Using GPAW with HSE06@PBE, the ionisation energy is calculated for one of 16 films with (100) faces after another, until one comes within 0.20 eV of 7.29 eV. The structures used here come from an earlier relaxation with r2SCAN.

From earlier calculations, the candidates have the following values of band gap.

```
candidate       crystal structure             film  band gap (eV)
ZnO(100)                 P4_2/mnm            8.3 Å            2.9
RbO(100)                     Immm           10.4 Å            2.4
Pb2SeS(100)                P4/nmm            8.6 Å            1.7
GeO2(100)                    Pbcn            4.3 Å            4.0
ZrO2(100)                P4_2/nmc            5.4 Å            4.4
SiGe2(100)                   Imma  7.9 Å, H-capped            1.9
Li2SO4(100)                P2_1/c            8.1 Å            7.6
CsAuO(100)                   Cmcm            8.7 Å            2.1
Ga5P4N(100)                  Imm2            3.7 Å            2.9
AlGa2As3(100)                Imm2           10.0 Å            1.4
BSbO4(100)                    I-4            4.8 Å            5.4
MgCd2S3(100)               Pmn2_1            8.2 Å            3.1
ZrSO(100)                  P4/nmm            3.6 Å            3.3
GeSnO4(100)               P-42_1m            4.6 Å            4.3
CaLi2SiO4(100)              I-42m            7.6 Å            5.4
HfO2(100)                P4_2/nmc            3.6 Å            5.7
```

Earlier results for films with (100) faces show that those with a larger band gap mostly have a higher ionisation energy, which helps guide the choice.

Starting with RbO(100), the calculation gives 3.37 eV. That is below the target. Next comes HfO2(100), with a larger band gap of 5.7 eV, and it gives 7.30 eV. That matches 7.29 eV within the tolerance, so this crystal is the one sought, found after two runs.